**Crystals that contain silicon screened by density**

Which of 16 crystals that contain silicon has a density of 7.990 g/cm³, within 0.200 g/cm³? We calculate the density with r2SCAN+rVV10 in the unnamed plane-wave code, one candidate at a time.

Each candidate is listed with its mean atomic mass, which is known beforehand.

```
candidate           mean atomic mass (u)
Si3GeSnC3 (P3m1)                   38.95
Y2SiSnO7 (Cm)                      39.69
Ni3IrSi4 (Pm)                      60.08
ZnSiPbSe4 (I-4)                    88.08
CdSiP2 (P3m1)                      50.61
ZrSiGe4Sn2 (Pm)                    80.91
Pd3PtSi3Ge (Pm)                    83.90
Ti3SiC2 (P6_3/mmc)                 32.62
Y2Si2O7 (P2_1/c)                   31.45
Zn2SiSnP4 (I-4)                    50.18
Si3GeSn4O16 (Immm)                 36.99
NiSi (P2_13)                       43.39
Hf6CoNi3Si6 (Cm)                   92.15
Si4Sn (R3m)                        46.21
Si5Ge (P3m1)                       35.51
Co3Si (P6_3/mmc)                   51.22
```

The choice is guided by earlier results for crystals that contain silicon, in which a higher mean atomic mass mostly goes with a higher density.

The search begins with Y2Si2O7, for which the density is 4.081 g/cm³. Because the last result is too low, the next choice is Ni3IrSi4, a crystal with a higher mean atomic mass (60.08 u). It gives 7.978 g/cm³. This matches the target of 7.990 g/cm³ within the tolerance, so this crystal is the one we were looking for, found after two runs.